**Which of the crystals that contain zinc has the wanted volume per atom**

Using PET-OMat-S in UPET 0.3.1, we calculate the volume per atom of 16 crystals that contain zinc one by one until we find a volume per atom of 13.2 Å³ within 0.7 Å³. As a guide we use the mean atomic mass, known for all candidates and listed below.

| candidate | mean atomic mass (u) |
|---|---|
| NaZnAs (P4/nmm) | 54.4 |
| CaMnZn (P4/nmm) | 53.5 |
| LaZn3Si2 (P6/mmm) | 65.2 |
| Zn2Cd6Se5S3 (Cm) | 81.0 |
| Mg2ZnN2 (P-3m1) | 28.4 |
| ZnNiAuPd (F-43m) | 106.9 |
| ZnGaHgBi2 (P2/m) | 150.7 |
| MgZn2HgS4 (P3m1) | 60.5 |
| Zn3Ga3Sb2AsS3 (Cm) | 68.3 |
| ZnCd2C3N6 (C2/m) | 34.2 |
| ZnCu2GeS4 (I-4) | 49.2 |
| ScZn2Se3F (P-6m2) | 61.7 |
| K2ZnTe2 (Ibam) | 79.8 |
| ZnCd3Se4 (P-43m) | 89.8 |
| MgZnCd6Se5S3 (Cm) | 78.4 |
| ZnCo (P6/mmm) | 62.2 |

In earlier work on crystals that contain zinc, crystals with a higher mean atomic mass mostly had a larger volume per atom. We rely on this trend, within crystals that contain zinc, to pick the next candidate. The first candidate is Zn3Ga3Sb2AsS3, and its volume per atom comes out as 24.2 Å³. The value exceeds the target, so Mg2ZnN2, with a lower mean atomic mass of 28.4 u, comes next and gives 11.6 Å³. From the last two results, a linear estimate gives a mean atomic mass of about 33.5 u. Among the crystals not yet calculated, ZnCd2C3N6 is closest with 34.2 u. Its result is 12.8 Å³. This crystal matches the target of 13.2 Å³, and the search ends after three runs.